# A crystal with a given volume per atom among crystals of space group P3m1

Search over 12 crystals of space group P3m1 for a volume per atom of 28.7 Å³ within 0.5 Å³. Method: PBE+D3(BJ) in VASP 6.6.1, one candidate per run.

Each candidate's mean atomic mass is known beforehand and given below.

```
candidate    mean atomic mass (u)
PtSn2Se2S4                   79.9
VWSeS3                       68.3
ScNbSe2S2                    60.0
HfTaSe2S2                    96.9
InAuAsI                     128.4
Pt4TeSe3S4                  106.1
NiTeSe                       88.4
TaSn2Te3Se3                 115.3
GaSb3Te3Se3                 105.5
AlAgNF                       42.0
Bi5SbSe6                    136.7
VPtSe3S                      85.8
```

For crystals of space group P3m1, earlier results link a higher mean atomic mass mostly to a larger volume per atom. The next candidate is picked accordingly.

The first candidate is NiTeSe, with a volume per atom of 19.4 Å³. Too low, hence Bi5SbSe6, with mean atomic mass 136.7 u, which is higher. It gives 28.8 Å³. The result meets 28.7 Å³ within the tolerance, and this crystal is the one looked for.